**Notes on biaxial strain in the (0001) plane and the target in-plane stress of Al4In3As4P3 (R3m)**

Target: an in-plane stress of -2.478 GPa for Al4In3As4P3 (R3m), within 0.200 GPa. To get there, the biaxial strain in the (0001) plane is changed and each run is calculated in VASP 6.6.1 with PBEsol. We can set up runs at -1.6, -0.8, +0.8 and +1.6 % and at no other setting.

Starting at -0.8 %, the calculation gives -1.204 GPa. Current value too high. As more stretching needs more tensile stress, -1.6 % is the setting to try now. It gives -2.463 GPa. This meets the target of -2.478 GPa. Search ends.